Aim: find the biaxial strain in the (001) plane at which the band gap of Ge4TeSe2S (Pm) reaches 0.97 eV, within 0.02 eV. Calculations with HSE06@PBE in GPAW answer this. Before these calculations, the structures had been relaxed with rev-vdW-DF2. The choice of setting is limited to -0.5, 0, +0.5 and +1 %.

At 0 %, the first run gives 1.04 eV.

Too high. With one run, the way to go is unclear. The second run, at +0.5 %, gives 1.15 eV.

A straight line through the last two runs reaches the target at about −0.32 %. The nearest available setting is −0.5 %. It gives 0.92 eV.

The search ends without a match. The target 0.97 eV lies between the results for −0.5 % and 0 %. These are neighbouring settings. Both results miss the tolerance. Setting −0.5 % comes closest, at 0.92 eV. Linear interpolation gives about −0.29 %.